## The lattice parameter c of ZnPbTeS (P4/mmm) as a function of pressure, with a search for a target value

At which pressure does the lattice parameter c of ZnPbTeS (P4/mmm) reach 6.14 Å, within 0.01 Å? I answer this with r2SCAN calculations in GPAW 26.7.0. I could only run the calculations at 0, 0.5, 1 and 1.5 GPa.

The run at 0 GPa comes first and gives 6.23 Å. So far the result is too high, and pressure usually shortens the lattice parameters. I therefore tried 0.5 GPa next and got 6.20 Å. Drawing a straight line through the last two results, I expect the target at about 1.50 GPa. At 1.5 GPa, the nearest setting, I get 6.14 Å. It meets the target of 6.14 Å within the tolerance, so I made no further runs.

I collect the runs from this section in the following table, in chronological order.

```
pressure (GPa)  c (Å)
0                6.23
0.5              6.20
1.5              6.14
```